# Biaxial strain in the (100) plane required for a target mean nearest-neighbour distance of Cu2HgSiTe3Se (Cm)

At which biaxial strain in the (100) plane does the mean nearest-neighbour distance of Cu2HgSiTe3Se (Cm) reach 2.5327 Å, within 0.0020 Å? Calculations with MACE-MPA-0 in MACE 0.3.16 answer this. Settings other than 0, +1, +2 and +3 % are not available.

First run: +2 %, with 2.5443 Å. With the value too high and given that stretching a crystal usually moves its atoms apart, the next run uses 0 %. It gives 2.5229 Å. A straight line through the last two runs reaches the target at about +0.9 %. The nearest available setting, +1 %, gives 2.5336 Å. This meets the target within the tolerance, and no further runs are needed.